The question is this. At which pressure does the lattice parameter a of OsB2 (Pmmn) reach 2.9435 Å, within 0.0040 Å? Calculations with SevenNet-0 in SevenNet will answer it. Runs are possible at 0, 4, 8 and 12 GPa, and at no other setting.

The first setting is 0 GPa. It gives 2.9691 Å. The current value is too high. We recall that pressure usually shortens the lattice parameters. This points to 4 GPa as the next setting, and the calculation gives 2.9440 Å. That value falls within the tolerance, and the search stops here.